**Which of the crystals of space group R-3m has the wanted entropy at 298 K**

Sought is a crystal among 9 crystals of space group R-3m whose entropy at 298 K lies within 1 J/(K·mol of atoms) of 45 J/(K·mol of atoms). Calculations use PBEsol in VASP 6.6.1, one candidate after another.

For each candidate, earlier calculations provide the volume per atom:

| candidate | volume per atom (Å³) |
|---|---|
| YTlSe2 | 27.78 |
| LiHF2 | 8.41 |
| Ta2NbB6 | 9.07 |
| Ti2NbB6 | 8.63 |
| KScO2 | 13.50 |
| Bi4S3 | 27.36 |
| Sr2IN | 26.17 |
| CaMgO2 | 11.43 |
| YSc2InN4 | 12.30 |

Among crystals of space group R-3m, a larger volume per atom has mostly gone with a higher entropy at 298 K in earlier results, so the search uses this as a guide.

First comes Ti2NbB6. Its entropy at 298 K is 10 J/(K·mol of atoms). To bring the value up, YTlSe2 is taken next, since its volume per atom is larger (27.78 Å³). The result is 45 J/(K·mol of atoms). Since this result meets the target within the tolerance, this crystal is the answer.